In this example we ask at which biaxial strain in the (010) plane the volume per atom of Si3GeO8 (Immm) reaches 8.04 Å³, within 0.03 Å³. We answer the question with calculations using PBEsol in VASP. The available settings are limited to -1.5, 0, +1.5 and +3 %, and the answer must be sought among these.

At +1.5 %, the calculated value is 8.45 Å³. The current value is too high. From physics we expect the following: stretching a crystal usually gives it more volume. Following this, we continue with 0 % and obtain 8.25 Å³.

Assuming a straight line through the two most recent points, we expect the target at about -1.6 %. The run at -1.5 %, the nearest available setting, gives 8.04 Å³. Since this value is close enough to the target of 8.04 Å³, the search is complete. It took three runs.